### Pressure as a control on the lattice parameter c of ZnSnO2 (Pm)

The aim here is to find the pressure at which ZnSnO2 (Pm) attains a lattice parameter c of 10.8057 Å, to within 0.0200 Å. The lattice parameter c is computed with PBEsol in CP2K. Calculations are available only at the following settings: 0, 4, 8 and 16 GPa.

Starting at 0 GPa, the result is 11.0369 Å. The current value is too high, and the physics offers a clear guide here: pressure usually shortens the lattice parameters. Following this, the search turns to 4 GPa, where the value is 10.9094 Å.

A straight line through the last two runs reaches the target at about 7.3 GPa. The nearest available setting is 8 GPa, which gives 10.8191 Å. With the result now inside the tolerance, the search ends. It required three runs in all.